For Ta2O5 (Pbam), we want a transverse strain of 0.221 % (within 0.030 %) and ask which strain along [100] under uniaxial stress gives it. Calculations with PBEsol in VASP 6.6.1 were used to find out. Only the settings -2, -1, +1 and +2 % were possible for the runs.

The run at +1 % comes out at -0.123 %. So far the value is too low. We know that a crystal that is stretched in one direction usually shrinks across it, so the next step was -2 %, which gave 0.467 %. The linear estimate from the last two runs is about -0.7 %. We used -1 %, the nearest available setting, which gives 0.226 %. We stopped here, since this result is within the tolerance. In total the search took three runs.